Tuning the minimum direct gap of V2O5 (P2_1/m) through the strain along [100] under uniaxial stress

The question here is at which strain along [100] under uniaxial stress the minimum direct gap of V2O5 (P2_1/m) reaches 2.15 eV, within 0.01 eV, and we answer it with r2SCAN+D3(BJ) calculations in the unnamed code. Keep in mind, though, that runs are possible at -1.2, 0, +1.2 and +2.4 % and nowhere in between.

First we try 0 %. That gives 2.12 eV.

The value falls short, and with only one point we don't know which way to go. A second run at +1.2 % gives 2.15 eV.

So we have hit the target of 2.15 eV within the tolerance, and it took two runs in total.